Selecting from crystals of two elements by minimum direct gap

Given 9 crystals of two elements, we look for one whose minimum direct gap equals 3.89 eV within 0.10 eV, calculating candidates one by one with PBEsol+U in Elk 10.4.9. Structural relaxation was carried out separately, with PBEsol, prior to these calculations. The candidates and their known mean atomic masses:

```
candidate    structure  mean atomic mass (u)
CdS        zinc blende                 72.23
SrO          rock salt                 51.81
CaO          rock salt                 28.04
ZnSe       zinc blende                 72.18
ZnS             P6_3mc                 48.72
ZnTe            P6_3mc                 96.49
ZnTe       zinc blende                 96.49
BeS        zinc blende                 20.54
MgS        zinc blende                 28.18
```

In earlier results for crystals of two elements, crystals with a higher mean atomic mass mostly have a smaller minimum direct gap. This rule, which applies to crystals of two elements, directs the search.

The first candidate is BeS. Its minimum direct gap comes out as 5.53 eV.

The result exceeds the target. We therefore choose SrO, whose mean atomic mass is higher (51.81 u), and obtain 3.27 eV.

Drawing a straight line through the last two points gives a target mean atomic mass of about 43.23 u. The candidate closest to this is ZnS, with 48.72 u. It yields 2.44 eV.

The rule of thumb fails for ZnS: its result is further from the target. The mean atomic mass does not account for everything, so the search goes on. Because the last result falls short of the target, CaO is taken next for its lower mean atomic mass of 28.04 u. Its result is 3.92 eV.

The condition is satisfied, and the search is complete after four runs.